A crystal is sought among 10 crystals that contain nitrogen whose minimum direct gap lies within 0.10 eV of 1.93 eV. The candidates are calculated in turn with vdW-DF-C09, run in SIESTA 5.4.2. The structures used here come from an earlier relaxation with PBEsol.

The mean atomic mass of each candidate is known beforehand. The values are:

| candidate | structure | mean atomic mass (u) |
|---|---|---|
| Ca2TaGaN4 | P4mm | 48 |
| AlInB2N4 | R3m | 27 |
| YAlB2N4 | R3m | 24 |
| Al7GaN8 | P4/mmm | 23 |
| AlBN2 | P-4m2 | 16 |
| YGaN2 | I-42d | 47 |
| Si2GeN4 | P2_1/m | 26 |
| Sc3In2N5 | I4/mmm | 43 |
| AlGaB2N4 | R3m | 22 |
| ScAl3In2N6 | P3m1 | 37 |

For crystals that contain nitrogen, earlier results suggest that a higher mean atomic mass usually comes with a smaller minimum direct gap, so the choice follows that trend.

The first candidate is Al7GaN8. Its minimum direct gap comes out as 3.25 eV. This is too high, so a crystal with a higher mean atomic mass is taken next: ScAl3In2N6, with 37 u. It gives 0.87 eV. Since the value falls short of the target, we turn to a crystal with a lower mean atomic mass, AlInB2N4 (27 u). Its result is 0.94 eV. The value is too low. Moving to a lower mean atomic mass, we calculate YAlB2N4, whose mean atomic mass is 24 u, and obtain 1.91 eV. The search ends here after four runs: this crystal meets the target.